For Ta2O5 (Cm), the density is to reach 5.51 g/cm³, within 0.20 g/cm³. The share of Ta replaced by Nb needed for this is found with PBEsol calculations in the unnamed plane-wave code. The calculations cover only the settings 0, 16.7, 50, 83.3 and 100 %.

A first run is made at 16.7 %. The result is 7.70 g/cm³.
The value is too high. The direction is not yet known. A second run at 50 % gives 6.59 g/cm³.
A straight line through the last two runs reaches the target at about 82 %. The nearest setting available is 83.3 %. It gives 5.51 g/cm³.
This meets the target of 5.51 g/cm³ within the tolerance. The search is complete.

The table below lists all runs in the order in which they were made.

```
share replaced (%),density (g/cm³)
16.7,7.70
50,6.59
83.3,5.51
```